This section describes a search among 15 crystals of space group Cm for a mean nearest-neighbour distance of 2.6969 Å, within a tolerance of 0.0400 Å. Each candidate was calculated in turn with PBEsol as implemented in VASP. The mean atomic mass of every candidate is known in advance and is listed below.

```json
[
  {"candidate": "SiSn2Pb", "mean atomic mass (u)": 118.18},
  {"candidate": "InB5As3N3", "mean atomic mass (u)": 36.30},
  {"candidate": "Al3InN4", "mean atomic mass (u)": 31.47},
  {"candidate": "Hf2SiGe3N8", "mean atomic mass (u)": 51.07},
  {"candidate": "Al4In2As3P3", "mean atomic mass (u)": 54.60},
  {"candidate": "CdPb4SeS4", "mean atomic mass (u)": 114.84},
  {"candidate": "Nb3VN5", "mean atomic mass (u)": 44.41},
  {"candidate": "AlGa2InPN3", "mean atomic mass (u)": 44.28},
  {"candidate": "Ga5As2P3", "mean atomic mass (u)": 59.14},
  {"candidate": "TaNbAs4", "mean atomic mass (u)": 95.59},
  {"candidate": "Hf3Nb3C2N4", "mean atomic mass (u)": 74.52},
  {"candidate": "AlGaIn3Sb5", "mean atomic mass (u)": 105.00},
  {"candidate": "AlInB4N6", "mean atomic mass (u)": 22.42},
  {"candidate": "Al4Ni4CuIr", "mean atomic mass (u)": 59.85},
  {"candidate": "Zn3CdSeS3", "mean atomic mass (u)": 60.46}
]
```

For crystals of space group Cm, earlier results indicate that the mean nearest-neighbour distance is mostly larger where the mean atomic mass is higher. The choice of candidates follows this trend. A first calculation for AlGa2InPN3 gives 2.0200 Å. The value lies below the target. A crystal with a higher mean atomic mass is therefore next: TaNbAs4, whose mean atomic mass is 95.59 u. It gives 2.5965 Å. Fitting a straight line to the last two results gives a mean atomic mass of about 104.53 u for the target. The next candidate is AlGaIn3Sb5 (105.00 u), the nearest one remaining, which gives 2.7098 Å. The value for AlGaIn3Sb5, 2.7098 Å, lies within the tolerance of the target, so the search stops here after three runs.